**Screening crystals that contain nitrogen by Young's modulus**

Here is the search for a Young's modulus of 222.23 GPa, within 9.00 GPa, among 11 crystals that contain nitrogen. Each candidate was calculated in turn with PET-MAD-S 1.6 in UPET 0.3.1.

For each candidate, the volume per atom is known from previous calculations:

| candidate | structure | volume per atom (Å³) |
|---|---|---|
| HfNb2Mo3N6 | P3m1 | 10.60 |
| Si5PbN8 | Pm | 11.41 |
| Hf2Ti2CN3 | Cm | 10.82 |
| ScAl2In3N6 | P31m | 13.51 |
| ScAlIn2N4 | I-42m | 13.90 |
| Ga2InN3 | I-4m2 | 12.68 |
| Ti4NbN5 | R-3m | 9.77 |
| B5As3N2 | Imm2 | 10.22 |
| GaIn5As3N3 | Cm | 20.36 |
| Nb5C2N3 | R-3m | 11.17 |
| Zr8CN7 | C2/m | 12.28 |

To choose, I relied on what earlier results show for crystals that contain nitrogen: where the volume per atom is larger, the Young's modulus is mostly lower.

The first candidate was Hf2Ti2CN3, and its Young's modulus came out as 389.57 GPa.

With the result too high, ScAlIn2N4 came next because of its larger volume per atom (13.90 Å³). It gave 174.83 GPa.

Drawing a straight line through the last two points suggests a volume per atom of roughly 13.22 Å³. The closest remaining candidate is ScAl2In3N6, at 13.51 Å³, which gave 187.29 GPa.

The value was below the target. Going to a smaller volume per atom meant Zr8CN7, at 12.28 Å³, which gave 344.42 GPa.

A linear estimate from the last two results gives a volume per atom of about 13.24 Å³. The nearest candidate still left was Ga2InN3 (12.68 Å³), which gave 221.04 GPa.

That matches the target of 222.23 GPa, so the search among the crystals ended here after five runs.